## Screening films with (010) faces for a given minimum direct gap

I looked for a crystal among 11 films with (010) faces with a minimum direct gap of 0.794 eV, within 0.090 eV, calculating the minimum direct gap for one candidate at a time with r2SCAN in VASP 6.6.1. From earlier calculations, I have the following values of mean nearest-neighbour distance for the candidates.

| candidate | crystal structure | film | mean nearest-neighbour distance (Å) |
|---|---|---|---|
| Li5AlO4(010) | Pmmn | 12.8 Å | 1.8260 |
| AlIn2P3(010) | Cc | 7.0 Å | 2.3973 |
| Si2GeC5(010) | Cm | 6.0 Å | 1.6281 |
| Al3Sb2As(010) | Imm2 | 19.1 Å | 2.5341 |
| MgZnO2(010) | Pmc2_1 | 11.2 Å | 1.9277 |
| NaNO2(010) | Imm2 | 13.5 Å | 1.5407 |
| GaIn3Sb2As2(010) | Cm | 6.6 Å | 2.6011 |
| Ga6As5P(010) | Cm | 11.9 Å | 2.4040 |
| AlB2N3(010) | Cc | 4.0 Å | 1.4706 |
| Al5SbAs3P(010) | Cm | 6.1 Å | 2.4244 |
| TiSiO4(010) | Cmmm | 12.6 Å | 1.8018 |

Among films with (010) faces, a larger mean nearest-neighbour distance has mostly gone with a smaller minimum direct gap in earlier results, and I chose candidates accordingly. The minimum direct gap of NaNO2(010), the first candidate, is 2.338 eV. Because this is too high, I picked Ga6As5P(010) next, with a larger mean nearest-neighbour distance (2.4040 Å). The calculation yields 1.566 eV. To bring the result down, I turned to Al3Sb2As(010), which has a larger mean nearest-neighbour distance of 2.5341 Å. Its result is 1.357 eV. The value is above the target. Moving to a larger mean nearest-neighbour distance, I calculated GaIn3Sb2As2(010), whose mean nearest-neighbour distance is 2.6011 Å, and found 0.762 eV. GaIn3Sb2As2(010) meets the target with 0.762 eV, after four runs.